### Finding a crystal with a specified density among crystals that contain hydrogen

The search is for a crystal among 13 crystals that contain hydrogen whose density is 1.3 g/cm³ within 0.2 g/cm³. Calculations with PBE in VASP 6.6.1 are done for one candidate at a time. The known values of mean atomic mass for all candidates are given in the following table.

| candidate | structure | mean atomic mass (u) |
|---|---|---|
| KInH2O2 | Amm2 | 31.32 |
| ScNbH2 | Pmmm | 34.97 |
| KH2N | P2_1/m | 13.78 |
| LaGdH6 | R-3m | 37.78 |
| CeH3O3 | P6_3/m | 27.31 |
| HfMoH2O6 | R-3 | 37.24 |
| ZnSiH6 | Imma | 12.44 |
| Rb3NaH4 | Pm-3m | 35.43 |
| NaSr2LiH6 | Fm-3m | 21.12 |
| KCuH2O2 | Amm2 | 22.78 |
| Ti4HCl | P2/m | 37.99 |
| CoRuH3 | Cmcm | 32.61 |
| KBH4 | F-43m | 8.99 |

Since earlier results for crystals that contain hydrogen show that a higher density is mostly found together with a higher mean atomic mass, the candidates were chosen accordingly. For KCuH2O2, taken as the first candidate, 3.0 g/cm³ is obtained. This is too high, so a crystal with a lower mean atomic mass is taken next: KH2N, with a mean atomic mass of 13.78 u. It gives 1.6 g/cm³. A linear estimate from the last two results places the target near a mean atomic mass of 11.85 u. The closest remaining candidate is ZnSiH6, at 12.44 u, which gives 1.7 g/cm³. Contrary to the rule of thumb, ZnSiH6 moved the result away from the target. Mean atomic mass alone does not decide the outcome, and the search goes on. To bring the result down, KBH4 was tried, having a lower mean atomic mass of 8.99 u. It gives 1.2 g/cm³. With the target of 1.3 g/cm³ matched within tolerance, the search ends at this crystal after four runs.